This search runs through 9 crystals of space group Cm one at a time, calculating the band gap with r2SCAN in VASP 6.6.1, until one gives 2.05 eV within 0.08 eV. The crystal structures were relaxed beforehand with PBEsol. The following table gives the mean atomic mass of each candidate, known before the search.

```
candidate    mean atomic mass (u)
SiSnPbC                     91.50
Ge3PbSe4                    92.62
Si8SnC3                     31.62
Zr2N2O                      45.29
Al2InAs3                    65.59
YSc3Si6N8O6                 25.01
Al2GaSb2P                   66.36
Si4Ge2Sn3C5                 48.13
MgZn4HgO6                   48.53
```

Previous results on crystals of space group Cm indicate that the band gap is mostly smaller when the mean atomic mass is higher. This trend directs the search.

The first candidate is YSc3Si6N8O6. Its band gap comes out as 2.93 eV.

The result exceeds the target. Next comes Zr2N2O, whose mean atomic mass is higher at 45.29 u. Result: 2.01 eV.

This matches 2.05 eV within the tolerance. The search ends here.